**Data for GeS (single layer): band gap against biaxial strain in its plane**

At which biaxial strain in its plane does the band gap of GeS (single layer) reach 1.79 eV, within 0.01 eV? This is determined by calculations with PBE in GPAW. No settings other than -0.5, 0, +0.5 and +1 % were considered in the calculations.

First, a run at 0 % is performed, giving 1.71 eV.

The value is too low. Since one run does not show which way to go, a second run is made at +1 %. It gives 1.81 eV.

With the target between the values at 0 % and +1 %, +0.5 % is chosen next, giving 1.78 eV.

The target 1.79 eV is thereby reached within the tolerance, and no further runs were made.

Interpolation between the runs places the exact value of 1.79 eV at about +0.667 %.

The following table lists every run described above, in the order of execution.

```
strain (%)  band gap (eV)
0                    1.71
1                    1.81
0.5                  1.78
```